Using rSCAN in VASP, the band gap is calculated for candidates from 10 crystals that contain arsenic in turn until one lies within 0.02 eV of 0.28 eV. The crystal structures were relaxed with PBE before these calculations.

Known values of mean atomic mass for all candidates are listed here.

| candidate | structure | mean atomic mass (u) |
|---|---|---|
| AlGa2SbAs2 | Imm2 | 73.0 |
| AlIn4As5 | R3m | 86.1 |
| In4Sb3As | P3m1 | 112.4 |
| MgSn5As4 | P-42m | 91.8 |
| GaInBiAs | R3m | 117.1 |
| CaMn2As2 | P-3m1 | 60.0 |
| AlIn4As4P | Cm | 81.7 |
| Ag3AsO4 | P-43n | 57.8 |
| Y4AsClO4 | P2/m | 53.0 |
| Al2In2BiSbAs2 | Pmm2 | 95.5 |

The candidates are crystals that contain arsenic. For such crystals that contain arsenic, earlier results link a higher mean atomic mass with a smaller band gap in most cases. The choice relies on this link.

The first candidate is GaInBiAs, with a band gap of 0.00 eV.

Below target. Next is Al2In2BiSbAs2, chosen for its lower mean atomic mass (95.5 u), with the result 0.00 eV.

The value falls short of the target, so the search moves to a lower mean atomic mass. AlIn4As4P, at 81.7 u, gives 0.29 eV.

AlIn4As4P meets the target with 0.29 eV, after three runs in total.